We want to find the biaxial strain in the (0001) plane at which Al3Cu4Ag3 (P3m1) has a volume per atom of 14.501 Å³, with a tolerance of 0.040 Å³. To do this, we run PET-MAD-S 1.6 calculations in UPET at several settings. Runs were not possible at arbitrary settings. We could use 0, +1.5, +3 and +4.5 % and no others.

At +4.5 %, the starting point, the calculation yields 15.192 Å³. The result so far is too high. Since stretching a crystal usually gives it more volume, the next setting should lie on the side that corrects this, so we ran +1.5 %, which gave 14.734 Å³. A linear estimate from the last two runs puts the target at roughly 0.0 %. The nearest setting available is 0 %, and the run there yields 14.479 Å³. That is close enough to the target of 14.501 Å³, and no further runs were needed. In total the search took three runs.